**Screening of films that contain chlorine for a target ionisation energy**

We searched 8 films that contain chlorine for a crystal whose ionisation energy equals 2.3 eV to within 0.1 eV, calculating one candidate at a time with SCAN in VASP. All crystal structures had been relaxed with PBE before these calculations. The band gap of each candidate, known from earlier calculations, is listed below.

```
candidate        crystal structure    film  band gap (eV)
Cs6IClO2(11-20)              P-6m2  16.2 Å           1.61
Rb2TiCl6(111)                Fm-3m  17.7 Å           2.52
KCl(110)                 rock salt  13.5 Å           5.06
Cd2P3Cl(001)                  C2/c  11.3 Å           0.23
CsNaCl2(11-20)                R-3m   4.4 Å           5.30
CsCl(110)                rock salt  22.5 Å           4.85
BaBrCl(100)                 P4/nmm   4.9 Å           5.83
RbNaICl(110)                  P4mm   6.5 Å           4.72
```

For films that contain chlorine, previous results indicated that a larger band gap was mostly accompanied by a higher ionisation energy. This trend was used to choose the next candidate. The initial candidate, KCl(110), gave an ionisation energy of 6.1 eV. The result was too high, so a crystal with a smaller band gap was chosen next: Cs6IClO2(11-20), with a band gap of 1.61 eV. It gave 2.3 eV. This matched the target of 2.3 eV within the tolerance, so this crystal was the one being looked for.